This record addresses the following question: which of 11 crystals of space group P4mm that contain oxygen has a minimum direct gap of 4.93 eV, within 0.05 eV? The minimum direct gap is calculated for one candidate at a time with G0W0@PBEsol in VASP. The crystal structures were relaxed beforehand with PBE. The candidates and their known mean atomic mass are as follows.

| candidate | mean atomic mass (u) |
|---|---|
| ZrTiSn2O6 | 47.3 |
| K2TaNbO6 | 44.8 |
| Ba2TiSnO6 | 53.7 |
| Li2TaNbO6 | 38.4 |
| CaTiO3 | 27.2 |
| SnPbO3 | 74.8 |
| Ba2HfTiO6 | 59.7 |
| TiGeO3 | 33.7 |
| ZrTiPb2O6 | 64.9 |
| Ba2ZrTiO6 | 51.0 |
| SrTiO3 | 36.7 |

For crystals of space group P4mm that contain oxygen, earlier results indicate that mean atomic mass and minimum direct gap mostly move in opposite directions. Candidates with a higher mean atomic mass are therefore expected to have a smaller minimum direct gap. For K2TaNbO6, the first crystal calculated, the minimum direct gap is 3.67 eV. This result is too low. A crystal with a lower mean atomic mass is therefore next. This is TiGeO3, with a mean atomic mass of 33.7 u. It gives 4.26 eV. Since the result is below target, CaTiO3 is chosen for its lower mean atomic mass of 27.2 u. It gives 4.96 eV. The search therefore ends with this crystal, having required three runs in total.